Which of 13 crystals that contain cobalt has a longitudinal speed of sound of 5.4 km/s, within 0.1 km/s? The longitudinal speed of sound is calculated with MACE-MPA-0 in MACE, one candidate at a time. Known values of the volume per atom, from earlier calculations, are listed for each candidate below.

| candidate | volume per atom (Å³) |
|---|---|
| ZrHfCo2Ni2Si4 (C222) | 13.6 |
| GdCo4Ni (Cmmm) | 13.9 |
| ZrCoAs (half-Heusler) | 16.6 |
| HfCo6Si3Ge3 (P-6m2) | 12.6 |
| TiCo3Rh3Mo (P-4m2) | 13.2 |
| AlCdCoRu (P4mm) | 14.6 |
| TiTaCo5Ru (Pmm2) | 12.4 |
| InCoNi (P3m1) | 14.8 |
| Co2B (antifluorite) | 9.5 |
| CrCoSn2 (P2/m) | 18.2 |
| Co7Si4 (P-6m2) | 11.4 |
| ZrCo2Sn (Heusler) | 15.4 |
| CoPtIr2Si4 (Pm) | 14.1 |

The search relies on a trend seen in earlier results for crystals that contain cobalt. Those with a larger volume per atom mostly have a lower longitudinal speed of sound. First comes InCoNi, with a longitudinal speed of sound of 4.2 km/s. The result is below the target. A crystal with a smaller volume per atom is next, Co7Si4 at 11.4 Å³, and it gives 6.7 km/s. By a linear estimate from the last two results, the target lies near a volume per atom of 13.2 Å³. The closest candidate left is TiCo3Rh3Mo (13.2 Å³). It gives 6.3 km/s. Since the value is too high, AlCdCoRu is chosen next for its larger volume per atom, 14.6 Å³. It gives 4.8 km/s. Too low. The search moves to a smaller volume per atom and takes ZrHfCo2Ni2Si4 (13.6 Å³). Its result is 6.2 km/s. A straight line through the last two results reaches the target at a volume per atom near 14.2 Å³. Next is CoPtIr2Si4, closest at 14.1 Å³, which gives 5.4 km/s. This is the crystal the search was aiming for.